For ZnSe (zinc blende), I searched for the thickness of a film with (110) faces that gives a minimum direct gap of 1.29 eV within 0.02 eV, using LDA in GPAW. All calculations use structures relaxed previously with PBE. Only 6.1, 10.1, 14.2 and 18.3 Å can be run, and nothing in between.

A first run at 10.1 Å yields 1.54 eV. Too high. With a single point the direction is unknown, so a second run at 14.2 Å: 1.39 eV.

Right direction, too short. Going further, to 18.3 Å, gives 1.28 eV. The target was 1.29 eV, and this result is within the tolerance, which ends the search.